Which of 15 crystals that contain mercury has a density of 15.3 g/cm³, within 0.4 g/cm³? To find out, the density is calculated with PBEsol in VASP for one candidate at a time. As a guide, the following table lists the known mean atomic mass of each candidate.

```
candidate	mean atomic mass (u)
La2Au4HgGe (R-3m)	167
HfHg2 (cubic Laves)	193
HgPdPtTe3 (C2/m)	147
CdHg2SnSe4 (Pmmm)	119
MgCd2Hg3Te6 (P3m1)	135
Cd3Hg3Te2SeS3 (P31m)	114
MgHg4SeS4 (R3m)	103
MnNi2Hg (Heusler)	93
AlHgBiTe4 (I-4)	135
Zn3HgS4 (Pm)	66
MgHgSi2S6 (R3)	47
HgPt3 (Cu3Au type)	196
Au2HgN (P4/mmm)	152
ZnCd4HgTe3Se3 (Cm)	111
ZnHgSeS (Pmm2)	94
```

Among crystals that contain mercury, a higher mean atomic mass mostly goes with a higher density, as earlier results show. This tells us which candidates to try first. We begin with ZnHgSeS, whose density comes out at 6.6 g/cm³. The result lies below the target, and we therefore turn to a crystal with a higher mean atomic mass: La2Au4HgGe, whose mean atomic mass is 167 u. It gives 12.7 g/cm³. To raise the value, the next candidate is HfHg2, with a higher mean atomic mass, namely 193 u. Its result is 15.4 g/cm³. This crystal therefore meets the target of 15.3 g/cm³ within the tolerance, and the search ends after three runs.